Searching crystals of space group Cm for a wanted effective electron mass

The goal is an effective electron mass of 0.310 mₑ, within 0.010 mₑ. The candidates are 10 crystals of space group Cm. We compute them one by one using r2SCAN+D3(BJ)-ATM in the unnamed plane-wave code. First, the known values. Earlier calculations give each candidate's minimum direct gap, as listed here.

```
candidate,minimum direct gap (eV)
Ga2SiGeO7,3.63
CaMg2ZnCd2Se6,2.08
ScAlGa4N6,2.88
YSc2AlN4,1.72
In2SiGeO7,3.24
TaNbAl2O8,4.37
Sc2AlGaN4,1.91
Bi2Sb2Te3Se3,0.70
CaMg2ZnCd2S6,2.68
Al2SiGeO7,4.60
```

Here is a rule of thumb for crystals of space group Cm. When the minimum direct gap is larger, the effective electron mass is mostly larger, too. Earlier results support this, and we use it to choose. Take Al2SiGeO7 first. It gives 0.460 mₑ. That is too high. So we want a crystal whose minimum direct gap is smaller. We take TaNbAl2O8, with a minimum direct gap of 4.37 eV. It gives 1.521 mₑ. That is a step back. TaNbAl2O8 moved away from the target, against the trend. So the minimum direct gap alone does not decide it. To bring the value down toward the target, we pick a crystal with a smaller minimum direct gap, namely Bi2Sb2Te3Se3 with 0.70 eV. It yields 0.167 mₑ. We fell short. So we pick YSc2AlN4, which has a larger minimum direct gap of 1.72 eV. The result is 0.303 mₑ. That is close enough to the target. This crystal is the one, and it took four runs to find.